Calculations with PBEsol in ABINIT are used to find the pressure at which Rh (fcc) attains a density of 12.957 g/cm³, to within 0.020 g/cm³. Calculations are available only at the settings 0, 2, 4, 6 and 8 GPa.

The search begins at 0 GPa, where the result is 12.641 g/cm³. Physical reasoning fixes the next step. The present value is too low, and pressure raises the density, so the search continues with 2 GPa, giving 12.730 g/cm³.

The last two runs, joined by a straight line, point to roughly 7.1 GPa. At 8 GPa, the closest setting that can be used, the result is 12.967 g/cm³. With the result inside the tolerance, the search is complete after three runs.